## Crystals of three elements: search for a given band gap

The question was which of 10 crystals of three elements has a band gap of 1.627 eV, within 0.060 eV. We calculated the band gap for one candidate at a time with optB86b-vdW in VASP. All calculations started from structures that had been relaxed with r2SCAN+rVV10. For each candidate, the mean atomic mass was known beforehand:

```
candidate  structure  mean atomic mass (u)
TaPt2S6         C2/m                 84.83
Zr2TaS6         C2/m                 61.75
ZnMoO4        I4_1/a                 37.55
Sn2TeSe       P2_1/m                111.00
WMo3S8          Pmm2                 60.68
GeSb2S4         R-3m                 63.48
TaPtTe4         P2/m                147.74
Ag2WSe4        I-42m                102.21
ZnSeO4        I4_1/a                 34.72
PtWS4           P2/m                 84.53
```

The choice followed earlier results for crystals of three elements, in which a higher mean atomic mass was mostly accompanied by a smaller band gap.

1. A first calculation for GeSb2S4 gave 0.000 eV.
2. Since the result was too low, we chose ZnMoO4, with a lower mean atomic mass (37.55 u). Its result was 1.594 eV.

So this was the crystal in question, found after two runs.